## Finding the biaxial strain in the (110) plane that gives Mn2Al (I4/mmm) the wanted density

Goal: find the biaxial strain in the (110) plane that brings the density of Mn2Al (I4/mmm) to 6.603 g/cm³, give or take 0.009 g/cm³. Method: optPBE-vdW, code: VASP. Calculations can be done at -1, -0.5, 0, +0.5 and +1 %, and at no other setting.

We start at 0 % and get 6.519 g/cm³. The current result is too low. It helps to recall that stretching a crystal usually lowers its density. Following that, we moved to -0.5 %, with a result of 6.563 g/cm³. Drawing a straight line through the last two points puts the target near -0.95 %. So we go to -1 %, which gives 6.609 g/cm³. That is within the tolerance, so the search ends here.

For reference, here are all the runs from this entry, in the order they were done.

\begin{tabular}{lr}
\hline
strain (\%) & density (g/cm³) \\
\hline
0 & 6.519 \\
-0.5 & 6.563 \\
-1 & 6.609 \\
\hline
\end{tabular}